Searching crystals that contain gallium for a chosen shear modulus

We have 8 crystals that contain gallium and want one whose shear modulus is 39.9 GPa, plus or minus 0.7 GPa. One candidate at a time, we calculate it with PET-MAD-S 1.6 in UPET 0.3.1.

So before starting, here is the volume per atom of each candidate, as found in earlier calculations.

```json
[
  {"candidate": "AlGa2AsP2 (Imm2)", "volume per atom (Å³)": 21.136},
  {"candidate": "GaAl3N4 (Pm)", "volume per atom (Å³)": 10.658},
  {"candidate": "Ga5InSb6 (P3m1)", "volume per atom (Å³)": 29.912},
  {"candidate": "GaCuTeS (Aem2)", "volume per atom (Å³)": 22.867},
  {"candidate": "AlGaInBSb4 (Cm)", "volume per atom (Å³)": 27.506},
  {"candidate": "AlGa6InAs8 (I-42m)", "volume per atom (Å³)": 23.489},
  {"candidate": "AlGa5As6 (R3)", "volume per atom (Å³)": 22.851},
  {"candidate": "AlGa2In2BAs6 (Cm)", "volume per atom (Å³)": 22.752}
]
```

So for crystals that contain gallium, the earlier results suggest a rule: when the volume per atom is larger, the shear modulus is mostly lower. We use that to pick candidates.

Let's begin with AlGaInBSb4. Its shear modulus is 31.1 GPa. Since that's too low, we look for a smaller volume per atom. For AlGa6InAs8 the volume per atom is 23.489 Å³, and the result is 38.1 GPa. The linear estimate says a volume per atom of about 22.456 Å³. The best match left is AlGa2In2BAs6, with 22.752 Å³, and it comes out at 40.0 GPa. This result falls within the tolerance, which makes this crystal the one being looked for.